The question is at which share of P replaced by As the lattice parameter b of TaNbP2 (Imm2) reaches 6.7910 Å, within 0.0040 Å. Calculations with SevenNet-l3i5 in SevenNet provide the answer. Only the settings 0, 6.25, 12.5 and 25 % can be examined, as the runs are restricted to these values.

A first run at 12.5 % produces 6.7570 Å.

This is too low, and a single run does not show in which direction to move, so a second calculation is made at 6.25 %. It gives 6.7383 Å.

According to a linear estimate from the last two runs, the target lies near 23.9 %. At 25 %, the nearest setting available, the calculation yields 6.7924 Å.

That result falls within the tolerance, which brought the search to an end.